What strain along [010] under uniaxial stress gives WMoSiN (Pmm2) a Fermi velocity of 3.83 ×10⁵ m/s, within 0.01 ×10⁵ m/s? PBE calculations in Quantum ESPRESSO provide the answer. The choice is limited to 0, +1, +2 and +3 %, since runs are possible only there.

At 0 %, the first run gives 3.69 ×10⁵ m/s. Too low at the end of the range: the first run leaves only one side to search. Running +2 % next gives 3.83 ×10⁵ m/s. This meets the target of 3.83 ×10⁵ m/s within the tolerance after two runs.